### Reaching a target transverse strain in Zn2NiPd (P4/mmm) by varying the strain along [110] under uniaxial stress

To find the strain along [110] under uniaxial stress at which Zn2NiPd (P4/mmm) has a transverse strain of -0.31 %, within 0.08 %, a series of PET-OMat-S calculations was run in UPET. Runs can be performed at -1.6, -0.8, +0.8 and +1.6 %, and at no settings in between.

Starting from +1.6 %, the first result is -0.56 %. At this point the result is too low. It is known that a crystal that is stretched in one direction usually shrinks across it. This points the search toward +0.8 %, where the value is -0.31 %. Since this falls within the tolerance, the search is finished.